# The volume per atom of crystals of space group P4mm that contain oxygen and the selection of a candidate

Which of 11 crystals of space group P4mm that contain oxygen has a volume per atom of 12.676 Å³, within 0.080 Å³, is settled here by calculating the candidates one after another with PBEsol in VASP. Already known for all candidates, the mean atomic mass is collected in the table below.

| candidate | mean atomic mass (u) |
|---|---|
| NbWMoO9 | 43.06 |
| BaNbNO2 | 55.25 |
| CaHfO3 | 53.31 |
| MgSnO3 | 38.20 |
| SrNbNO2 | 45.31 |
| CaNbNO2 | 35.80 |
| MgTiO3 | 24.03 |
| Re2MoTeO12 | 49.25 |
| BaSnCl2O2 | 59.82 |
| CrSeO6 | 28.37 |
| HfNbPb2O6 | 78.18 |

As earlier results for crystals of space group P4mm that contain oxygen show, those with a higher mean atomic mass tend to have a larger volume per atom, which serves as a guide in choosing candidates. The first candidate is BaSnCl2O2, with a volume per atom of 19.647 Å³. With the value too high, MgTiO3 follows, having a lower mean atomic mass of 24.03 u. It gives 12.228 Å³. From a straight line through the last two points, a mean atomic mass of about 26.19 u should meet the target. The nearest candidate left is CrSeO6, at 28.37 u, giving 13.617 Å³. After three runs, the search ends without a match. Going by the results so far and the rule that guided the search, the wanted crystal should have a mean atomic mass between 24.03 u and 28.37 u, yet none of the untried candidates falls in that range. The closest result was that of MgTiO3, with 12.228 Å³.